The band gap across crystals of space group R3m: a search for a set value

The task is to find which of 11 crystals of space group R3m has a band gap of 1.68 eV, within 0.10 eV. The band gap is calculated for one candidate at a time with PBEsol in FLEUR MaX-R8.1. Structural relaxation preceded the calculations and was carried out with HSE06. The mean atomic mass of each candidate is already known and is listed below.

| candidate | mean atomic mass (u) |
|---|---|
| K2TaNbO6 | 45 |
| AgSbSeS | 85 |
| InCdPS | 73 |
| Sc2CdO4 | 38 |
| Sc2ZnO4 | 31 |
| GeTe | 100 |
| ScCdPS | 55 |
| InAgSeS | 83 |
| BaTiO3 | 47 |
| AlCdPS | 51 |
| BaSrTi2O6 | 42 |

Earlier results show that for crystals of space group R3m the band gap is mostly smaller when the mean atomic mass is higher. The choice of candidates follows this trend.

Starting with InAgSeS, the calculated band gap is 0.00 eV. The result is too low. The next candidate therefore has a lower mean atomic mass: BaTiO3, at 47 u, which gives 2.58 eV. The last two results, taken on a straight line, reach the target at a mean atomic mass of approximately 60 u. The candidate closest to this value is ScCdPS (55 u), for which the result is 1.70 eV. This lies within the tolerance, which identifies this crystal as the one sought.